# Screening films with (100) faces for a target ionisation energy

Among 11 films with (100) faces, a crystal with an ionisation energy of 8.69 eV, within 0.20 eV, was sought. Candidates were calculated one after another using PBE0@PBE in GPAW 26.7.0. All structures used here had been relaxed beforehand with PBE.

The following values of band gap, one per candidate, came from earlier calculations.

```
candidate         crystal structure                    film  band gap (eV)
AlNO4(100)                      I-4                   4.6 Å          5.769
YTeF(100)                    P4/nmm                   6.1 Å          2.759
Al2Ga3As5(100)                 Imm2                   6.1 Å          1.552
AlGaO3(100)                    C2/m                  11.8 Å          5.485
Ga2O3(100)                     C2/m                  12.1 Å          4.407
Tl2CdSnTe4(100)               I-42m                   4.3 Å          1.873
Cs2Se3(100)                  Cmc2_1                  12.2 Å          2.470
AlGaWO6(100)                P-42_1m                   4.6 Å          5.105
AlGa3InP5(100)                    –  9 Å, In at the surface          2.578
NaBiSeS(100)                 Pmn2_1                   6.3 Å          2.546
Al3Ga2As2P3(100)               Imm2                   7.9 Å          2.631
```

Among films with (100) faces, a larger band gap had mostly gone with a higher ionisation energy in earlier results, and the choice was guided by this. For the first candidate, Cs2Se3(100), the calculated ionisation energy was 5.42 eV. Since the last result fell short of the target, AlGaWO6(100) was tried next, as its band gap of 5.105 eV was larger. It gave 9.38 eV. The last two results, joined by a straight line, suggested a band gap of about 4.646 eV. The next run was therefore for Ga2O3(100), at 4.407 eV, and gave 8.79 eV. The tolerance was met with this crystal, and the search ended.